Adjustment of number of layers to reach a set band gap for PtPBr (P3m1)

For PtPBr (P3m1), the number of layers giving a band gap of 0.507 eV, to within 0.060 eV, was sought through a series of calculations with PBE+D3(BJ) in GPAW 26.7.0. The runs were restricted to the following settings: 1, 2, 3 and 5 layers.

The search began at 1 layer, where the calculation gave 1.416 eV. The value from the first run was too high, and that run had already used a setting at the limit of the range. This left settings on one side only. The run with 2 layers gave 0.805 eV.

The change was in the right direction but too small. A run further along, at 5 layers, gave 0.260 eV. Next came 3 layers, between 2 layers and 5 layers, whose results lay on either side of the target. It gave 0.547 eV. The result lay within the tolerance around the target of 0.507 eV, so no further run was made.

The table below gives every run described above, in the order of execution.

| layers | band gap (eV) |
|---|---|
| 1 | 1.416 |
| 2 | 0.805 |
| 5 | 0.260 |
| 3 | 0.547 |